Lattice parameter c of AlInO3 (P6_3/mmc) as a function of pressure: locating a target value

The aim is to find the pressure at which the lattice parameter c of AlInO3 (P6_3/mmc) reaches 11.923 Å, to within 0.005 Å. This is answered with PET-OMat-S calculations in UPET 0.3.1. The set of permitted settings is limited to 0, 1.5, 3 and 4.5 GPa, and any run must use one of these.

Run one is made at 1.5 GPa and gives 11.982 Å. It is known that pressure usually shortens the lattice parameters. With the present value too high, the search therefore moves to 4.5 GPa, which returns 11.922 Å. With this the target of 11.923 Å is met to within tolerance, and no further runs are needed. An interpolation between runs places the exact value of 11.923 Å at around 4.45 GPa.